Which of 10 crystals of two elements has a band gap of 2.04 eV, within 0.10 eV? The band gap is calculated for one candidate at a time with TASK in VASP 6.6.1. The calculations start from structures relaxed with another method, HSE06. The table below lists the mean atomic masses of the candidates, which are already known.

\begin{tabular}{lrr}
\hline
candidate & structure & mean atomic mass (u) \\
\hline
AlN & zinc blende & 20.5 \\
CdP2 & Pna2\_1 & 58.1 \\
TiO2 & I4\_1/amd & 26.6 \\
MgSe & wurtzite & 51.6 \\
Si3N4 & P6\_3/m & 20.0 \\
CdTe & zinc blende & 120.0 \\
ZrO2 & rutile & 41.1 \\
CdS & wurtzite & 72.2 \\
PbTe & NiAs type & 167.4 \\
WO3 & ReO3 type & 58.0 \\
\hline
\end{tabular}

Among crystals of two elements, a higher mean atomic mass has in earlier results mostly gone together with a smaller band gap. The search draws on this tendency. For AlN, the first candidate, the calculation yields 4.67 eV. Since the value is too high, the next candidate should have a higher mean atomic mass. For CdS (72.2 u), the result is 2.71 eV. The result exceeds the target. We therefore turn to CdTe, whose mean atomic mass of 120.0 u is higher. Its value is 1.90 eV. After three runs, the search has not found the wanted crystal. The results and the guiding rule place its mean atomic mass between 72.2 u and 120.0 u, with 2.04 eV as the aim. No untried candidate falls in this interval. The nearest value came from CdTe, with 1.90 eV.